The task is to find the biaxial strain in the (001) plane at which Na2S (antifluorite) has a band gap of 2.50 eV, within 0.01 eV. For this, calculations are made with PBE in GPAW. It should be kept in mind that runs are possible at -1.6, -0.8, 0, +0.8 and +1.6 % and at no other settings.

To begin with, a calculation is made at 0 %. It gives 2.47 eV. So far the value is too low. One run is not enough to show which way to go, so the calculation is repeated at +1.6 %, giving 2.37 eV. By a linear estimate through the last two points, about −0.48 % would be needed. The run is therefore made at −0.8 %, the nearest available setting, and gives 2.50 eV. The result is close enough to the target, 2.50 eV, and no further runs are needed. In total, three runs were made.